**Screening films with (100) faces for a target minimum direct gap**

Calculations with LDA in Quantum ESPRESSO are run on 10 films with (100) faces in turn. The aim is a minimum direct gap of 2.8 eV. The tolerance is 0.1 eV.

The table below gives the known mean nearest-neighbour distance of each candidate. The values are taken from earlier calculations.

```
candidate       crystal structure                     film  mean nearest-neighbour distance (Å)
Cd2SeS(100)                Pmn2_1                    4.2 Å                                 2.45
Pb5SeS4(100)               I4/mmm                    4.2 Å                                 2.69
Hf3Sn2O10(100)                  –   9 Å, Sn at the surface                                 2.07
AlGa3O6(100)                    –  12 Å, Al at the surface                                 1.84
Li2HfO3(100)                 C2/m                    9.3 Å                                 1.99
Ga3AsP2(100)                I-4m2                    3.9 Å                                 2.29
SrTiO3(100)                I4/mcm                   10.9 Å                                 1.97
ZrTiO4(100)                 I-4m2                    5.8 Å                                 1.88
Zr2Hf3O10(100)                  –   9 Å, Zr at the surface                                 2.05
GaAlP2(100)                 P-4m2                    9.6 Å                                 2.32
```

Among films with (100) faces, a larger mean nearest-neighbour distance mostly goes with a smaller minimum direct gap. The search uses this to choose the next candidate.

The first candidate is GaAlP2(100). Its minimum direct gap comes out as 1.2 eV. The value is too low. ZrTiO4(100) is calculated next, because its mean nearest-neighbour distance of 1.88 Å is smaller. The result is 2.8 eV. This is the crystal the search was looking for. It was found after two runs.